### Searching crystals that contain selenium for a target density

The question is which of 10 crystals that contain selenium has a density of 4.73 g/cm³ within 0.09 g/cm³. To answer it, we calculate the density with PBE in the unnamed code, taking the candidates one by one. To steer the search we use the mean atomic mass, which is already known for every candidate, as shown in the table below.

| candidate | structure | mean atomic mass (u) |
|---|---|---|
| Cd2SeS | Pmc2_1 | 84 |
| Zn2Pb2Te3Se | R3m | 126 |
| Sn4TeSe2S5 | Cm | 77 |
| ZnBe3Te2SeS | Cm | 57 |
| Ge2Se3S | C2 | 69 |
| Ba3SrH6Se12N2 | P-6 | 62 |
| SrLi2Ta2Se7 | I4/mmm | 85 |
| SeS | P4/mmm | 56 |
| PbSeO3 | P2_1/m | 67 |
| CdHg5Se5S | Pm | 129 |

For crystals that contain selenium, earlier results suggest that the mean atomic mass and the density tend to rise together: a higher mean atomic mass mostly comes with a higher density. This helps us choose among the candidates. For the first candidate, ZnBe3Te2SeS, the density comes to 4.60 g/cm³. To raise the result, a candidate with a higher mean atomic mass is selected: Ba3SrH6Se12N2 (62 u), giving 4.20 g/cm³. Contrary to the rule of thumb, Ba3SrH6Se12N2 took us further from the target, which shows that the mean atomic mass does not decide everything. The search goes on. As the last result is too low, we pick Sn4TeSe2S5, whose mean atomic mass of 77 u is higher, and find 4.79 g/cm³. Since this is within the tolerance of the target, this crystal is the one we were looking for.